### Exercise: screening crystals of four elements for a chosen formation energy

Using MACE-MPA-0 in MACE 0.3.16, I calculate the formation energy of 11 crystals of four elements one by one until one comes to -0.7957 eV/atom, within 0.1000 eV/atom.

From earlier calculations I already know the mean nearest-neighbour distance of every candidate:

```
candidate    structure  mean nearest-neighbour distance (Å)
ZrHfCN              P1                                 2.29
Cu6Te2Se3S        P3m1                                 2.42
ZrHf6SnO16        Amm2                                 2.06
Li2MnCoP2        P-4m2                                 2.36
Ta2CuAgO6          R32                                 2.05
K2Pt4Se3S3          Cm                                 2.55
Sc2SnPbO6       P4/mmm                                 2.16
Al5Sb2As2P          Cm                                 2.48
BeCdPb2As4       I-42m                                 2.44
Al7CoCu4Ir4       Cmm2                                 2.55
Hf2TiTaO8        P-4m2                                 2.01
```

Among crystals of four elements, earlier results show that a larger mean nearest-neighbour distance mostly comes with a higher formation energy. So I use the mean nearest-neighbour distance to decide which candidate to try. I begin the search with BeCdPb2As4 and obtain 0.0243 eV/atom. Since the value is too high, I move to ZrHfCN, whose mean nearest-neighbour distance is smaller at 2.29 Å. The result is -1.3172 eV/atom. The last two results, joined by a straight line, point to a mean nearest-neighbour distance of about 2.35 Å. I pick Li2MnCoP2, the nearest remaining candidate with 2.36 Å, which gives -0.6925 eV/atom. At this point I have to report that the search found nothing. From the rule I followed and the results collected, the mean nearest-neighbour distance of the wanted crystal should lie between 2.29 Å and 2.36 Å. No candidate still on my list has a mean nearest-neighbour distance in that range. For comparison, the closest result was Li2MnCoP2's, -0.6925 eV/atom.